The target is a volume per atom of 15.424 Å³, with a tolerance of 0.500 Å³. The candidates are 15 crystals of space group P4/mmm. The volume per atom comes from PBE calculations in VASP 6.6.1, one crystal at a time.

The mean atomic mass of each candidate is already known and listed below.

```
candidate    mean atomic mass (u)
Nb3Co12Mo                      68
MnFe2Co3                       57
ZrAlC2                         36
LaTi2BiO6                      54
Ba2SnPbO6                      70
MnFe2Co2Ni                     57
La2In6FeSn2                   115
Lu2PN                          99
EuBi2BrO4                      89
Sc2AlGaSb4                     84
FeNiPt2                       126
Mn4FeNi5                       57
Sr2NbBiO6                      57
LiInF2                         40
V2SiN                          36
```

Earlier results for crystals of space group P4/mmm show that a higher mean atomic mass mostly goes with a larger volume per atom. This guides the choice of candidates. The first run is for EuBi2BrO4. Its volume per atom is 18.345 Å³. This is too high. A crystal with a lower mean atomic mass is next: Ba2SnPbO6, with 70 u. It gives 15.608 Å³. That is close enough to 15.424 Å³. This crystal is the one looked for.